## Finding the pressure that gives Te2SeO9 (P-3m1) a chosen change in volume per atom

Calculations with PBE in VASP are used to find out at which pressure the change in volume per atom of Te2SeO9 (P-3m1) equals -3.061 %, within 0.300 %. Only the following settings are available for runs: 4, 8, 12 and 16 GPa.

The first run, at 8 GPa, gives -6.021 %. Too low, but a single point says nothing about the slope. We therefore run at 12 GPa, which gives -8.171 %. If the value changes linearly, the target lies at about 2.5 GPa. So we take 4 GPa, the nearest setting, and find -3.047 %. Since this is within the tolerance, the search is finished after three runs.